The task is to find the biaxial strain in the (0001) plane that gives MgMoN2 (P6_3/mmc) a minimum direct gap of 1.722 eV, to within 0.010 eV. The runs use PBEsol in FLEUR. Calculations are available only at the following settings: -2, -1, 0, +1 and +2 %.

At -2 %, the result is 1.808 eV. Starting at an extreme setting gave a value above the target. The remaining candidates therefore all lie on one side, and 0 % is tried next. The result is 1.643 eV. The last two runs, joined by a straight line, point to about -1.0 %. The run at -1 %, the nearest setting, gives 1.719 eV. This lies within the tolerance of the target, so the search ends after three runs.